We want to find the biaxial strain in the (001) plane at which TaVN2 (Amm2) has a mean nearest-neighbour distance of 2.130 Å, within 0.001 Å. The runs are done with PBE, using SIESTA. It is worth stating the constraint explicitly: the only settings available for runs are -0.8, 0, +0.8 and +1.6 %.

The first calculation is done at 0 %. It gives 2.125 Å. The value so far is too low. Since stretching a crystal usually moves its atoms apart, the next setting should lie on the side this indicates, and so we take +1.6 %, which gives 2.135 Å. A linear estimate from the last two runs puts the target at roughly +0.80 %. The nearest setting is +0.8 %, which gives 2.130 Å. That meets the tolerance, and we can stop after three runs.